A target effective electron mass among crystals that contain magnesium

There are 14 candidates, all crystals that contain magnesium. The goal is an effective electron mass of 0.105 mₑ, with a tolerance of 0.020 mₑ. Calculations use PBE in Quantum ESPRESSO 7.5, one crystal at a time.

Known values of the minimum direct gap, from earlier calculations, are as follows:

```json
[
  {"candidate": "Mg5Se3S2 (I-4m2)", "minimum direct gap (eV)": 2.7},
  {"candidate": "MgSc2SiO6 (P-6m2)", "minimum direct gap (eV)": 2.2},
  {"candidate": "SrLi2MgP2O8 (P-3)", "minimum direct gap (eV)": 5.8},
  {"candidate": "MgSiO3 (R3c)", "minimum direct gap (eV)": 5.2},
  {"candidate": "Mg6ZnS7 (R-3m)", "minimum direct gap (eV)": 2.2},
  {"candidate": "MgZnCd2Se4 (I-4)", "minimum direct gap (eV)": 1.1},
  {"candidate": "Mg3PbS4 (R3m)", "minimum direct gap (eV)": 1.8},
  {"candidate": "Mg2Zn3SeS4 (R3m)", "minimum direct gap (eV)": 1.8},
  {"candidate": "Mg2ScNbO6 (P4/mmm)", "minimum direct gap (eV)": 1.7},
  {"candidate": "Mg4ZnO5 (I4/mmm)", "minimum direct gap (eV)": 3.5},
  {"candidate": "Mg3HgS4 (Cm)", "minimum direct gap (eV)": 1.6},
  {"candidate": "MgZn4S5 (R3m)", "minimum direct gap (eV)": 2.2},
  {"candidate": "Mg2Cd2Te3Se (R3m)", "minimum direct gap (eV)": 0.7},
  {"candidate": "MgZn4SeS4 (R3m)", "minimum direct gap (eV)": 1.7}
]
```

Earlier results for crystals that contain magnesium show a trend. Those with a larger minimum direct gap mostly have a larger effective electron mass. This guides the choice.

1. The search starts with Mg4ZnO5. The result is 0.341 mₑ.
2. Too high. Mg3PbS4, with a smaller minimum direct gap of 1.8 eV, comes next. It yields 0.810 mₑ.
3. Mg3PbS4 breaks the rule of thumb. Its result lies further from the target. So the minimum direct gap is not all that counts. Since the value is too high, the next candidate is Mg2Cd2Te3Se, whose minimum direct gap is smaller (0.7 eV). Result: 0.109 mₑ.

This is the crystal that was looked for. The search took three runs.